**Target lattice parameter b for NbVO5 (Cc): a search over share of O replaced by N**

Question: what share of O replaced by N gives NbVO5 (Cc) a lattice parameter b of 4.856 Å, within 0.001 Å? The runs below use PET-OMat-S as implemented in UPET 0.3.1. The settings I can compute are limited to 0, 3.33, 5 and 10 %.

The first run, at 3.33 %, gives 4.860 Å. That is too high, and one run does not show which way to go, so I try 10 %. It gives 4.871 Å.

From a straight line through the last two points, the target lies at roughly 0.9 %. I use 0 % and get 4.856 Å. That is within the tolerance, so the search ends here.

For reference, I give the full list of runs in the order in which they were carried out.

```
share replaced (%)  b (Å)
3.33                4.860
10                  4.871
0                   4.856
```